Which share of Zn replaced by Mg brings the band gap of Zn3Al2Si3N8 (Pm) to 3.497 eV, give or take 0.030 eV? Runs with HSE06@PBE in GPAW settle it. The atomic positions and cell shapes were taken from PBEsol relaxations done beforehand. The available runs cover 0, 33.3, 66.7 and 100 % and nothing in between.

Starting from 33.3 %, the calculation gives 3.607 eV.

That is too high, and a single run does not show which way to go, so a second run follows at 0 %. It gives 3.512 eV. This lies close enough to the target to end the search.